### Thickness of a film with (11-20) faces required for a given surface energy of ZnAl (R-3m)

For ZnAl (R-3m), the thickness of a film with (11-20) faces is sought at which the surface energy equals 0.799 J/m² within 0.005 J/m². All runs use PBE in VASP. Of all possible settings, only 4.3, 5.7, 7.2 and 8.6 Å are covered by calculations.

Starting at 8.6 Å yields 0.777 J/m². Too low a value at the very first setting, which lies at one end of the range, leaves settings on one side only. Of these, 7.2 Å is tried next and gives 0.787 J/m². The direction was right but the step too small. At 4.3 Å, further on, the result is 0.880 J/m². Since the results at 4.3 Å and 7.2 Å lie on either side of the target, 5.7 Å is tried next, giving 0.801 J/m². The search is complete after four runs, since the result lies within the tolerance.